## Ionisation energy of AlHO2 (single layer) as a function of strain along the line at right angles to a shortest lattice vector under uniaxial stress

At which strain along the line at right angles to a shortest lattice vector under uniaxial stress does the ionisation energy of AlHO2 (single layer) reach 6.111 eV, within 0.007 eV? We answer this with calculations using r2SCAN+D4 in VASP. The crystal structures were relaxed beforehand with a different method, PBEsol. The available settings are -1.2, 0, +1.2 and +2.4 %. Values between them cannot be run.

Run 1 is at 0 % and gives 6.060 eV. This is too low. One run does not show which direction to go, so a second run is made at +2.4 %. It gives 6.131 eV. The linear estimate from the last two runs is about +1.7 %. At +1.2 %, the nearest available setting, the result is 6.096 eV. No available setting meets the tolerance. The settings +1.2 % and +2.4 % are neighbours, and the target of 6.111 eV falls between their results. Of these, +1.2 % comes closest, with 6.096 eV. Linear interpolation between them places the target at about +1.7 %.